The task is to find the strain along [100] under uniaxial stress at which Y3Sc4GaN8 (Pmmm) has a transverse strain of -0.40 %, to within 0.04 %. Calculations with PBEsol, run in the unnamed code, are used for this. Only the settings -2, -1, +1 and +2 % can be computed.

The first run, at -1 %, gives 0.22 %.

So far the value is too high. It is known that a crystal that is stretched in one direction usually shrinks across it. The search therefore moves to +2 %, with the result -0.42 %.

The result lies within the tolerance of the target value, and the search stops after two runs.